The question was which of 12 crystals that contain calcium has a volume per atom of 17.7 Å³, within 1.0 Å³. We calculated the volume per atom for one candidate at a time with AM05 in SIESTA. For each candidate, the mean atomic mass was known beforehand:

```json
[
  {"candidate": "CaSnN2", "structure": "R-3m", "mean atomic mass (u)": 46.7},
  {"candidate": "Ca2SeSO2", "structure": "R3m", "mean atomic mass (u)": 37.2},
  {"candidate": "Ca3AsCl3", "structure": "Pm-3m", "mean atomic mass (u)": 43.1},
  {"candidate": "KCaZrNbO6", "structure": "F-43m", "mean atomic mass (u)": 35.9},
  {"candidate": "CaHfO3", "structure": "cubic perovskite", "mean atomic mass (u)": 53.3},
  {"candidate": "NaCaLaI6", "structure": "P312", "mean atomic mass (u)": 107.0},
  {"candidate": "CaGeN2", "structure": "R-3m", "mean atomic mass (u)": 35.2},
  {"candidate": "CaZn3O4", "structure": "Pm-3m", "mean atomic mass (u)": 37.5},
  {"candidate": "Cs4RbCa2As3", "structure": "I4/mmm", "mean atomic mass (u)": 92.2},
  {"candidate": "CaPb3", "structure": "Cu3Au type", "mean atomic mass (u)": 165.4},
  {"candidate": "Cs5Ca2As3", "structure": "I4/mmm", "mean atomic mass (u)": 96.9},
  {"candidate": "CaTi2PbO6", "structure": "P4mm", "mean atomic mass (u)": 43.9}
]
```

Earlier results had shown that, for crystals that contain calcium, the mean atomic mass and volume per atom mostly rise together, a higher mean atomic mass going with a larger volume per atom. This informed the choice.

First calculated was Cs4RbCa2As3, with a volume per atom of 38.4 Å³. The value was above the target. We moved to a lower mean atomic mass and took CaGeN2 (35.2 u), which gave 17.6 Å³. It was within the tolerance, so this crystal was the one sought and the search stopped.